Among 8 films that contain arsenic, a crystal with an electron affinity of 4.38 eV, within 0.02 eV, is sought. Calculations with PBEsol in VASP are carried out for one candidate after another. Prior to these calculations, all structures were relaxed with PBE.

For each candidate, the band gap had already been calculated. These values are collected in the table below.

| candidate | crystal structure | film | band gap (eV) |
|---|---|---|---|
| Al2SbAs(11-20) | R3m | 10.6 Å | 0.50 |
| GaAlAs2(11-20) | R3m | 10.2 Å | 0.77 |
| ZnSiAsP(11-20) | R3m | 3.9 Å | 0.48 |
| Ga3SbAs2(11-20) | P3m1 | 8.4 Å | 0.82 |
| Ga3AlAs4(010) | Cm | 4.1 Å | 1.83 |
| AlGaSbAs(11-20) | P3m1 | 8.4 Å | 1.00 |
| As2Te3(100) | C2/m | 13.9 Å | 0.49 |
| GaIn2SbAs2(010) | Imm2 | 13.1 Å | 0.42 |

A trend known from earlier results for films that contain arsenic was used: a larger band gap mostly goes with a smaller electron affinity.

The first candidate is Al2SbAs(11-20), and its electron affinity comes out as 4.50 eV. With the result too high, GaAlAs2(11-20) is taken next, as its band gap of 0.77 eV is larger. It gives 4.39 eV. The target 4.38 eV is thereby met, so this crystal was taken as the one looked for.